The share of Ti replaced by Sn is sought at which TiO2 (P6_222) has a lattice parameter c of 6.57 Å, within 0.01 Å, using calculations with PBEsol in GPAW. Runs could be performed at 0, 33.3, 66.7 and 100 % and at no other settings.

The first run, at 0 %, gives 6.28 Å. The first run, at the extreme end of the available settings, gives a value below the target, so only the settings on one side remain. The next is 66.7 %, which gives 6.46 Å.

The step moved toward the target without reaching it. Going further, to 100 %, gives 6.57 Å. The search thus ends after three runs, the target of 6.57 Å being met within the tolerance.

The runs described above are listed below in the order in which they were made.

| share replaced (%) | c (Å) |
|---|---|
| 0 | 6.28 |
| 66.7 | 6.46 |
| 100 | 6.57 |